## The volume per atom of MgCdSiGeO6 (R3) as a function of the biaxial strain in the (0001) plane

A search was made for the biaxial strain in the (0001) plane at which the volume per atom of MgCdSiGeO6 (R3) equals 10.44 Å³ to within 0.04 Å³, using r2SCAN as implemented in VASP 6.6.1. Only the settings -3, -1.5, 0, +1.5 and +3 % can be examined, as the runs are restricted to these values.

A first run at 0 % produces 10.06 Å³. It is known that stretching a crystal usually gives it more volume. As the result so far was too low, the search continued with +3 %, yielding 10.47 Å³. This lies within the tolerance, and the search ended there.